Search among crystals of space group R-3m for a wanted longitudinal speed of sound

The aim is to identify, among 10 crystals of space group R-3m, one with a longitudinal speed of sound of 3.358 km/s (within 0.100 km/s), calculating candidates one after another with PBEsol in SIESTA. The volume per atom of each candidate, known from earlier calculations, is listed in the following table.

| candidate | volume per atom (Å³) |
|---|---|
| CsCrS2 | 21.89 |
| Ca2PCl | 24.68 |
| TlPb | 29.89 |
| BP | 11.83 |
| RbICl2 | 32.06 |
| Ba2PI | 38.87 |
| Pb2SeS | 27.55 |
| Ge2SeS | 20.89 |
| KICl2 | 31.02 |
| LiInO2 | 11.09 |

Since, for crystals of space group R-3m, a larger volume per atom has mostly been found together with a lower longitudinal speed of sound, this trend served as a guide for the choice.

For BP, the first candidate, the result is 11.213 km/s. The value lies above the target. The search therefore moves to Ba2PI, whose volume per atom of 38.87 Å³ is larger, and obtains 3.355 km/s. Hence this crystal is the one being looked for, and no further candidates need to be examined.